**Which thickness of a film with (110) faces gives the wanted band gap for CdS (zinc blende)**

For CdS (zinc blende), I need the thickness of a film with (110) faces that brings the band gap to 2.09 eV, within 0.01 eV. The runs use r2SCAN in VASP 6.6.1. My choice is limited to 6.2, 8.2, 10.3 and 12.4 Å.

First run, at 6.2 Å: 2.16 eV. I started at one end of the available settings and the value was too high. Every remaining setting lies on one side. With 8.2 Å the value is 2.09 eV. This result is within the tolerance, so no further runs are needed.